Among 11 crystals that contain strontium, one with a phonon-limited hole mobility at 300 K of 32 cm²/(V s) is wanted. Results within 5 cm²/(V s) count as a match. The phonon-limited hole mobility at 300 K comes from r2SCAN calculations in VASP, done for one candidate after another. The mobility also draws on other calculations: HSE06 bands from VASP, and GGA electron–phonon couplings from Quantum ESPRESSO. For each candidate, the effective hole mass is already known from earlier work. The table shows these values.

| candidate | structure | hole mass (mₑ) |
|---|---|---|
| Sr2CaTe3 | P-3m1 | 0.37 |
| BaSrSn | half-Heusler | 0.60 |
| SrCa2P2 | P-3m1 | 0.78 |
| SrCa2As2 | P-3m1 | 0.61 |
| SrCa2Sb2 | P-3m1 | 0.50 |
| Sr2AuP | Heusler | 0.19 |
| SrMg2Sb2 | P-3m1 | 0.26 |
| SrMgTe2 | R-3m | 0.34 |
| SrAg2Se2 | P-3m1 | 0.30 |
| SrCa2Se3 | P-3m1 | 0.44 |
| SrPH | R3m | 0.35 |

We use a trend to guide the search. For crystals that contain strontium, earlier results link a larger effective hole mass to a lower phonon-limited hole mobility at 300 K in most cases.

I started with SrPH. The calculation gives 67 cm²/(V s). This is too high. The next choice is SrCa2Se3, which has a larger effective hole mass of 0.44 mₑ. Its result is 34 cm²/(V s). This crystal meets the target. No further candidates need to be checked.